## Searching crystals of space group I4/m for a chosen longitudinal speed of sound

Which of 11 crystals of space group I4/m has a longitudinal speed of sound of 4.924 km/s, within 0.200 km/s? We calculate the longitudinal speed of sound of one candidate at a time with PET-OMat-S in UPET 0.3.1. The following table gives the known mean atomic mass of each candidate.

<table>
<tr><th>candidate</th><th>mean atomic mass (u)</th></tr>
<tr><td>Sc4GaN5</td><td>31.96</td></tr>
<tr><td>Nb4C5</td><td>47.96</td></tr>
<tr><td>HfTi4N5</td><td>44.00</td></tr>
<tr><td>Ba2CuMoSe6</td><td>90.80</td></tr>
<tr><td>Fe4W</td><td>81.44</td></tr>
<tr><td>Al2TeSe4</td><td>71.06</td></tr>
<tr><td>Sc4AlN5</td><td>27.68</td></tr>
<tr><td>VPt4</td><td>166.25</td></tr>
<tr><td>Ta8Ni3Pt</td><td>151.56</td></tr>
<tr><td>CoCu4</td><td>62.62</td></tr>
<tr><td>Sc4InN5</td><td>36.47</td></tr>
</table>

For crystals of space group I4/m, earlier results link the two properties in opposite directions: where the mean atomic mass is higher, the longitudinal speed of sound is mostly lower. That pattern steers the search.

We begin with Nb4C5, which gives 8.150 km/s.

That is too high, so we pick a crystal with a higher mean atomic mass: Ba2CuMoSe6, with 90.80 u. It gives 3.409 km/s.

Drawing a straight line through the latest two points, we expect the target at a mean atomic mass of about 77.11 u. Fe4W, with 81.44 u, is the nearest choice and returns 4.592 km/s.

A linear estimate places the target at a mean atomic mass of about 78.81 u. The candidate nearest to that is Al2TeSe4, at 71.06 u, and it gives 3.270 km/s.

Here the rule of thumb fails: Al2TeSe4 lands further from the target, and the mean atomic mass proves only a rough guide. The search continues. To raise the value, we try CoCu4, with a mean atomic mass of 62.62 u, which is lower. It returns 5.019 km/s.

That matches the target of 4.924 km/s, and the search ends after five runs.